Goal: among 11 crystals of four elements, find one whose volume per atom is 29.47 Å³, allowing 0.70 Å³ either way. We run WC in SIESTA 5.4.2 for one candidate at a time.

The table below gives the mean atomic mass of each candidate, which is known beforehand.

```
candidate,structure,mean atomic mass (u)
BaCa2PbSe,P4/mmm,100.7
Cs2AgSbCl6,Fm-3m,70.8
Sr2ScTaO6,Pmm2,49.7
Mg3Cd3Se5S,P3m1,69.8
LaScAl2O6,Imm2,33.4
ZrHfCo4Si4,Cmmm,61.8
Y2SiGeO7,Cm,35.5
Zn3HgTe2S2,P3m1,89.5
YAlInN3,P4mm,45.5
KNaGa2O4,P-1,33.2
BSbAsP,R3m,59.6
```

For crystals of four elements, earlier results suggest that the mean atomic mass and the volume per atom tend to rise together: a higher mean atomic mass mostly means a larger volume per atom. That guides which candidate to try.

1. Starting with Y2SiGeO7, we get 13.50 Å³.
2. To bring the value up, we choose a crystal with a higher mean atomic mass, namely Cs2AgSbCl6 (70.8 u). The result is 29.25 Å³.

The result falls inside the tolerance, so this crystal is the one we were after.